The task is to find the biaxial strain in the (0001) plane at which Mo2Se3S (P-3m1) has a volume per atom of 19.05 Å³, to within 0.04 Å³. The calculations use LDA in CP2K. Only the following settings are available for runs: -1.5, -0.75, 0, +0.75 and +1.5 %.

We begin at -0.75 % and obtain 18.76 Å³. At this stage the value is too low. Physics helps with the next step: stretching a crystal usually gives it more volume. We therefore choose 0 %, which gives 18.97 Å³. Still short of the target, we go on in the same direction to +0.75 %, which yields 19.18 Å³. No setting meets the target of 19.05 Å³. Its value lies between the results for the neighbouring settings 0 % and +0.75 %, but both miss the tolerance. The nearer one is 0 %, which gives 18.97 Å³. Interpolating linearly between them, the target would be reached at about +0.29 %.